## Selecting from crystals that contain aluminium by minimum direct gap

Task: among 13 crystals that contain aluminium, find one whose minimum direct gap is 1.33 eV, within 0.09 eV. Candidates are computed one after another. We use HSE06 in PySCF. Before these calculations, the structures had been relaxed with PBEsol. The following table shows the mean atomic mass for each candidate. These values are known in advance.

<table>
<tr><th>candidate</th><th>mean atomic mass (u)</th></tr>
<tr><td>AlIn2SbP2 (Imm2)</td><td>73</td></tr>
<tr><td>AlInAsP (Pmm2)</td><td>62</td></tr>
<tr><td>AlGaInP3 (P3m1)</td><td>51</td></tr>
<tr><td>AlIn2P3 (P3m1)</td><td>58</td></tr>
<tr><td>Al2SbAs (P3m1)</td><td>63</td></tr>
<tr><td>Al3InP4 (Amm2)</td><td>40</td></tr>
<tr><td>Al4SbAs3 (P3m1)</td><td>57</td></tr>
<tr><td>InAlSb2 (Pmn2_1)</td><td>96</td></tr>
<tr><td>Al2InSb3 (P3m1)</td><td>89</td></tr>
<tr><td>AlIn2N3 (P3m1)</td><td>50</td></tr>
<tr><td>Al3AsP2 (P3m1)</td><td>36</td></tr>
<tr><td>Ga3AlN4 (P-43m)</td><td>37</td></tr>
<tr><td>AlIn2As3 (P3m1)</td><td>80</td></tr>
</table>

The choice rests on earlier results for crystals that contain aluminium. There, a higher mean atomic mass mostly comes with a smaller minimum direct gap.

1. First candidate: InAlSb2, with a minimum direct gap of 1.01 eV.
2. The value falls short of the target. We pick a lower mean atomic mass. Al2InSb3 has 89 u and yields 1.36 eV.

This crystal fits. The search is complete after two runs.